Which biaxial strain in the (11-20) plane brings the volume per atom of MgGeO3 (R32) to 9.654 Å³, give or take 0.020 Å³? Runs with r2SCAN in VASP 6.6.1 settle it. The available runs cover -1.6, -0.8, 0, +0.8 and +1.6 % and nothing in between.

At -1.6 %, the first calculation yields 9.400 Å³. It is known that stretching a crystal usually gives it more volume. With the current value too low, the search moves to -0.8 % and obtains 9.500 Å³.

A straight line through the last two runs reaches the target at about +0.43 %. The nearest available setting is +0.8 %, which gives 9.700 Å³. The results at -0.8 % and +0.8 % bracket the target. A run at 0 %, between them, yields 9.601 Å³. None of the settings works. The target of 9.654 Å³ lies between the values from 0 % and +0.8 %, adjacent settings that both fall outside the tolerance. Of these, +0.8 % is closer, with 9.700 Å³. Interpolating linearly, the target corresponds to about +0.43 %.